We seek the biaxial strain in the (0001) plane for which the calculated volume per atom of SiSn (P3m1) equals 27.6 Å³ within 0.1 Å³. All runs use PBE in GPAW. Runs can be carried out at -1.5, 0, +1.5 and +3 %, and at no other setting.

The search starts at 0 %. The result there is 27.8 Å³. So far the value is too high. It is known that stretching a crystal usually gives it more volume. The search therefore moves to −1.5 %, with the result 27.2 Å³. Neither −1.5 % nor 0 % gives a result within the tolerance, although these neighbouring settings bracket the target of 27.6 Å³. Of the two, 0 % is closer, with 27.8 Å³. Interpolating linearly between them gives about −0.5 % for the target.